Task: find the biaxial strain in the (111) plane at which the density of BN (zinc blende) reaches 3.391 g/cm³, within 0.006 g/cm³. Each run calculates the density with PBE in CP2K. Calculations can be run at -1, -0.5, 0, +0.5 and +1 % and at no other settings.

The first run, at +0.5 %, gives 3.421 g/cm³. It is known that stretching a crystal usually lowers its density. As the value so far is too high, +1 % is chosen next and yields 3.390 g/cm³. This meets the target 3.391 g/cm³ within the tolerance. The search ends here, after two runs.